This section records a search among 17 crystals that contain selenium for one with a density of 6.40 g/cm³, with a tolerance of 0.10 g/cm³. Candidates are calculated one after another with PBE using the unnamed plane-wave code.

Each candidate is listed below together with its mean atomic mass, which is already known.

```
candidate,structure,mean atomic mass (u)
MgZn2TeSe2,I-4m2,73.4
GeSe2,I-42d,76.9
SnPb2Se3,P-3m1,128.3
Ge2Se3,R-3c,76.4
Zn3Se2S,P1,64.4
Ge2Se,R3m,74.7
GeSe5,R-3m,77.9
SbSe3,R3m,89.7
Zn4SeS3,P1,54.6
Al3SiSe4,I4/mmm,53.1
LuCuSe2,R-3m,99.1
Ru3Se,Cu3Au type,95.5
Cd3Se2S,P6_3mc,87.9
MgSe,wurtzite,51.6
MgCd3Se4,R-3m,84.7
Bi2Se3,P-62m,131.0
Ti3Se,Cu3Au type,55.6
```

Previous work on crystals that contain selenium shows that a higher mean atomic mass usually goes with a higher density. Within crystals that contain selenium, this serves as a guide when choosing which candidate to calculate. The first calculation, for Ge2Se, yields 5.81 g/cm³. This is too low, so the next candidate has a higher mean atomic mass: MgCd3Se4, with 84.7 u. It gives 6.46 g/cm³. This crystal matches the target within the tolerance and is the one sought.